Matching a prescribed longitudinal speed of sound within a set of crystals that contain nitrogen

One at a time, 15 crystals that contain nitrogen are calculated with PET-OMAD-S in UPET 0.3.1 until one gives a longitudinal speed of sound of 7.732 km/s within 0.100 km/s.

Previously calculated values of the volume per atom for all candidates are collected in the table that follows.

```
candidate         volume per atom (Å³)
Sc4GaN5 (I4/mmm)                 10.85
Ta4NbVN6 (P-6)                   10.91
TaVCN (P31m)                      9.85
YSc4N5 (I4/mmm)                  11.84
ScInN2 (P3m1)                    14.51
Ti2VCN2 (P-3m1)                   9.18
Zr3CN2 (Immm)                    12.10
Ba2NCl (R-3m)                    27.00
YSc2In2N5 (Amm2)                 12.42
Y6ScGaN8 (C2/m)                  13.31
Hf3Nb2CN4 (R-3m)                 11.18
GaIn3N4 (P-43m)                  14.40
Al6As2PN3 (P31m)                 15.61
Y2AlGa3N6 (Cm)                   13.04
ScInN2 (R3m)                     14.82
```

Among crystals that contain nitrogen, a larger volume per atom has mostly gone with a lower longitudinal speed of sound in earlier results. The choice of candidates follows this trend. For ScInN2 (P3m1), the first candidate, the calculated longitudinal speed of sound is 6.184 km/s. A smaller volume per atom is needed, and Sc4GaN5 (10.85 Å³) is calculated next, returning 9.038 km/s. The linear estimate for volume per atom is about 12.52 Å³. Of the remaining candidates, YSc2In2N5 (12.42 Å³) is nearest and returns 7.130 km/s. Next comes YSc4N5, whose volume per atom of 11.84 Å³ is closest to the linear estimate of 11.92 Å³. Its result is 9.108 km/s. A larger volume per atom is needed, and Zr3CN2 (12.10 Å³) is calculated next, returning 7.697 km/s. This crystal is the one sought, and the search ends after five runs.